Search among crystals that contain tin for a target formation energy

Among 10 crystals that contain tin, a crystal with a formation energy of −0.801 eV/atom, within 0.040 eV/atom, is sought. Each formation energy comes from a PBE+D3(BJ) calculation in GPAW, done one candidate after another. Known values of mean atomic mass for all candidates are as follows.

| candidate | structure | mean atomic mass (u) |
|---|---|---|
| ZnSn3O4 | P4mm | 60.69 |
| ZnCd2SnO4 | Amm2 | 59.11 |
| Hf2MoSnS8 | P3m1 | 69.01 |
| SnTeSe | C2/m | 108.43 |
| NbSn3Se6S2 | P3m1 | 82.25 |
| TaSn2Te3Se3 | P3m1 | 115.34 |
| TaSnS4 | P2/m | 71.32 |
| GeSn3Te8 | P2/m | 120.80 |
| VSn4SeS9 | P3m1 | 59.55 |
| SnSbF | P-6m2 | 86.49 |

Guiding the choice here is a trend from earlier results for crystals that contain tin, in which a higher mean atomic mass mostly comes with a higher formation energy.

The first candidate is GeSn3Te8, with a formation energy of −0.114 eV/atom. NbSn3Se6S2 follows, as its mean atomic mass of 82.25 u is lower and the last result was too high. The result is −0.497 eV/atom. Too high. Next comes ZnSn3O4, whose mean atomic mass is lower at 60.69 u, and it gives −1.245 eV/atom. A straight line through the last two results puts the target at a mean atomic mass of about 73.49 u. Of those left, TaSnS4 comes nearest (71.32 u), and it gives −0.807 eV/atom. Here the result falls within the tolerance, identifying this crystal as the one looked for.